## Matching a target width of the top valence band within crystals of three elements

This search covers 11 crystals of three elements. It looks for a width of the top valence band of 2.42 eV, within 0.05 eV. Each run is an r2SCAN calculation in the unnamed plane-wave code for a single candidate. Known mean atomic masses of the candidates:

\begin{tabular}{lrr}
\hline
candidate & structure & mean atomic mass (u) \\
\hline
CsPbCl3 & Amm2 & 89.3 \\
CsVN2 & Fd-3m & 53.0 \\
CdSiP2 & chalcopyrite & 50.6 \\
CsSnI3 & cubic perovskite & 126.5 \\
CsSrF3 & cubic perovskite & 55.5 \\
CsPbBr3 & cubic perovskite & 116.0 \\
PbTiO3 & P4mm & 60.6 \\
BaSnO3 & cubic perovskite & 60.8 \\
ScAgSe2 & P-3m1 & 77.7 \\
BaTiO3 & P4mm & 46.6 \\
LiNbSe2 & P6\_3/mmc & 64.4 \\
\hline
\end{tabular}

Guide for the search: earlier results for crystals of three elements. In these, the width of the top valence band is mostly larger where the mean atomic mass is higher. LiNbSe2 is calculated first. It gives 1.35 eV. The result falls short. The search moves to a higher mean atomic mass. The candidate is CsPbBr3, at 116.0 u. The result is 2.00 eV. The last result is too low. A crystal with a higher mean atomic mass is next. This is CsSnI3, with a mean atomic mass of 126.5 u. It gives 2.44 eV. This crystal matches the target of 2.42 eV. The search is complete after three runs.